The aim was to identify, among 9 crystals of space group C2/m, a crystal whose formation energy is -0.3118 eV/atom to within 0.0600 eV/atom, with each candidate calculated in turn by r2SCAN in VASP. From earlier calculations, the mean nearest-neighbour distance is available for all candidates. These values are listed below.

| candidate | mean nearest-neighbour distance (Å) |
|---|---|
| Al4NiCu | 2.597 |
| Y2C3N6 | 1.426 |
| Sn2Pb3Se5 | 3.025 |
| NbAs2 | 2.609 |
| GaIn2Te3 | 3.030 |
| ScFeAu2O4 | 2.055 |
| Zr2HfTi3N6 | 2.195 |
| Zr2Ti3N5 | 2.139 |
| NaCu7O4 | 1.862 |

Earlier results for crystals of space group C2/m show that those with a larger mean nearest-neighbour distance mostly have a higher formation energy. This guides the choice among the candidates.

The search starts with Zr2HfTi3N6, which yields a formation energy of -1.9270 eV/atom.

Being too low, this led us to a candidate with a larger mean nearest-neighbour distance, namely GaIn2Te3 (3.030 Å), for which the calculation gives -0.3268 eV/atom.

The search therefore ends with this crystal, which is the one that was sought.